The question here is which of 14 crystals of space group Cm that contain phosphorus has a minimum direct gap of 1.06 eV, within 0.05 eV. We calculate the minimum direct gap one candidate at a time with PBEsol in Quantum ESPRESSO. The mean atomic mass is known for each crystal on the list:

```
candidate   mean atomic mass (u)
Al3SbAsP                      51
Al3Ga2P4N                     36
In7AsP6                       76
Al4Ga2As5P                    54
AlGa3As3P                     61
AlIn2Sb2P                     89
Ga4SbAsP2                     67
AlGaAsP                       51
Al7AsP6                       32
Ga5As4P                       68
Ga4SbAs2P3                    64
Al2Ga2As3P                    56
Ga7AsP6                       53
In5BP6                        64
```

To choose the next candidate, we lean on earlier results for crystals of space group Cm that contain phosphorus, which show that those with a higher mean atomic mass mostly have a smaller minimum direct gap.

First up is In7AsP6, with a minimum direct gap of 0.39 eV. With the value below the target, Al4Ga2As5P is tried next for its lower mean atomic mass of 54 u. The result is 1.03 eV. This is the crystal we were looking for, so the search ends here.